## Looking for the biaxial strain in the (0001) plane that gives Si5Ge3 (P3m1) the wanted maximum zone-centre phonon frequency without LO shift

Looking for the biaxial strain in the (0001) plane that puts the maximum zone-centre phonon frequency without LO shift of Si5Ge3 (P3m1) at 517.42 cm⁻¹ to within 0.90 cm⁻¹, using Tersoff calculations in LAMMPS. The available settings are limited to -1.5, -1, -0.5 and 0 %, and the answer must be sought among these.

At 0 % the first run comes out at 510.93 cm⁻¹. First run was at the edge of the available settings, and the value fell short. That leaves only settings on one side to try. Running −1 % next: 523.50 cm⁻¹. Drawing a straight line through the last two points puts the target near −0.52 %. So next is −0.5 %: 517.20 cm⁻¹. That is within the tolerance, so the search stops here after three runs.